I want to find the pressure at which InAuTeS (R3m) has a lattice parameter a of 4.237 Å, to within 0.005 Å. The runs use PBE in VASP 6.6.1. The calculations can be set up at 0, 1.5, 3 and 4.5 GPa, and at no other settings.

At 0 GPa the result is 4.333 Å.
So far the result is too high. It is known that pressure usually shortens the lattice parameters. That points to 3 GPa as the next setting, and it gives 4.268 Å.
From the last two runs, a linear estimate gives 4.4 GPa. The closest setting available is 4.5 GPa, and it gives 4.239 Å.
With this result inside the tolerance, the search is complete after three runs.